**Selecting from crystals of three elements by density**

This search looks through 11 crystals of three elements for a density of 8.98 g/cm³, within 0.30 g/cm³. I ran PBEsol calculations in VASP 6.6.1 for one candidate after another.

The table below lists the mean atomic mass of each candidate, which was already known.

| candidate | structure | mean atomic mass (u) |
|---|---|---|
| LiTl2Bi | Heusler | 156.2 |
| ZrNb2N3 | C2/m | 53.2 |
| TaGe2Pb | Pmm2 | 133.4 |
| LiBeP | P4/nmm | 15.6 |
| CaSeO4 | P6_222 | 30.5 |
| Cd2Ru2O7 | Fd-3m | 49.0 |
| Y3Ni13B2 | P6/mmm | 58.4 |
| InBN2 | P-4m2 | 38.4 |
| Mn3CrGa2 | Amm2 | 59.4 |
| Ni6Bi5Sb | R32 | 126.6 |
| Zn3Te2S | Cmc2_1 | 80.6 |

Earlier results for crystals of three elements show that those with a higher mean atomic mass mostly have a higher density. I use this to guide the choice.

I began with LiTl2Bi, whose density I calculated as 9.47 g/cm³.

Since the value exceeds the target, I took TaGe2Pb, whose mean atomic mass is lower at 133.4 u. The result was 8.82 g/cm³.

With this result inside the tolerance, I have found the crystal, after two runs.